The aim is to find the biaxial strain in the (0001) plane at which LaAl2BiO6 (R32) has a volume per atom of 10.755 Å³, within 0.020 Å³. The volume per atom is calculated with PBEsol in VASP 6.6.1. Calculations are available only at 0, +1, +2 and +3 %.

The first run, at +2 %, gives 11.088 Å³. The value so far is too high. Since stretching a crystal usually gives it more volume, the next setting is 0 %, which gives 10.763 Å³. This meets the target of 10.755 Å³ within the tolerance, and no further runs are needed.